### Control of the lattice parameter a of VB (rock salt) by way of the share of V replaced by Nb

At which share of V replaced by Nb does the lattice parameter a of VB (rock salt) reach 4.35 Å, within 0.02 Å? Calculations with LDA in VASP 6.6.1 are used to find out. Runs can be performed at 0, 33.3, 66.7 and 100 % and at no other settings.

The first run, at 0 %, gives 4.21 Å. A value too low at the extreme setting leaves settings on one side only. Of these, 66.7 % comes next. Its result is 4.46 Å. A linear estimate from the last two results puts the target near 37 %. The closest setting available, 33.3 %, gives 4.35 Å. With the target at 4.35 Å, the result falls within the tolerance. The search therefore stops.